We look for a volume per atom of 23.3 Å³, within 0.4 Å³, among 10 crystals that contain sulfur. One crystal is calculated at a time. The method is HF, and the program is VASP. The table below gives the known mean atomic mass of every candidate.

| candidate | structure | mean atomic mass (u) |
|---|---|---|
| BaS | rock salt | 84.70 |
| PbS | CsCl type | 119.63 |
| ZnS | zinc blende | 48.72 |
| HgS | zinc blende | 116.33 |
| MgS | zinc blende | 28.18 |
| CdS | zinc blende | 72.23 |
| BeS | zinc blende | 20.54 |
| MgS | WC type | 28.18 |
| PbS | rock salt | 119.63 |
| CdS | rock salt | 72.23 |

Candidates are chosen with one trend in mind. In earlier results for crystals that contain sulfur, those with a higher mean atomic mass mostly show a larger volume per atom.

1. For PbS (rock salt), the first candidate, the volume per atom is 29.3 Å³.
2. The last result is too high. A lower mean atomic mass should help, so CdS (zinc blende) (72.23 u) is calculated. It gives 27.4 Å³.
3. This lies above the target. Next is MgS (zinc blende), whose mean atomic mass is lower, at 28.18 u. Its result is 23.4 Å³.

This matches the target of 23.3 Å³ within the tolerance. The search ends with this crystal.